The strain normal to the plane of YScO3 (P2/m) should come to 1.2 %, within 0.1 %. The question is which biaxial strain in the (001) plane achieves this, and PBE calculations in VASP settle it. The calculations could be run only at -1, -0.5, +0.5 and +1 %.

At +1 %, the first calculation yields -1.0 %. A known effect guides the next step: a crystal that is stretched in a plane usually gets thinner across it. The value so far is too low. So the search moves to +0.5 %. That run gives -0.5 %. Following a straight line through the last two points leads to about -1.20 %. The nearest setting on offer is -1 %, and it yields 1.2 %. That counts as a match for 1.2 %. The search stops after three runs.